Which of 11 crystals of three elements has a formation energy of −0.556 eV/atom, within 0.060 eV/atom? To answer this, the candidates are calculated one at a time with LDA in SIESTA 5.4.2.

The table below lists the mean nearest-neighbour distance of each candidate. These values come from earlier calculations.

| candidate | mean nearest-neighbour distance (Å) |
|---|---|
| LiIn2Rh (Heusler) | 2.7646 |
| NiRu2Si6 (Immm) | 2.3204 |
| PbSO3 (P2_1/m) | 1.7598 |
| TiMoSi4 (P4/mmm) | 2.5977 |
| Mo3SnS8 (P-6m2) | 2.4407 |
| HfSn2S6 (P-3m1) | 2.5586 |
| InAgSn2 (P-6m2) | 2.8465 |
| SrAuO2 (P4/mmm) | 2.2354 |
| PdPtTe2 (C2/m) | 2.6092 |
| LiHgN (half-Heusler) | 2.3138 |
| Al4CuRh (C2/m) | 2.5866 |

For crystals of three elements, a larger mean nearest-neighbour distance mostly goes with a higher formation energy. The search uses this as a guide.

First, PdPtTe2 is calculated. The result is −0.230 eV/atom. This lies above the target. A crystal with a smaller mean nearest-neighbour distance is tried next: Mo3SnS8, at 2.4407 Å. The result is −0.872 eV/atom. On a straight line through the last two points, the target lies at a mean nearest-neighbour distance of about 2.5236 Å. HfSn2S6, with 2.5586 Å, is nearest among those left. Its result is −0.951 eV/atom. This is further from the target than before, although the rule of thumb said otherwise. The case of HfSn2S6 shows that the mean nearest-neighbour distance is not all that counts. The search goes on. Since the result falls short of the target, the next candidate is TiMoSi4, with a larger mean nearest-neighbour distance of 2.5977 Å. Its result is −0.554 eV/atom. This crystal is the one sought. The search took four runs.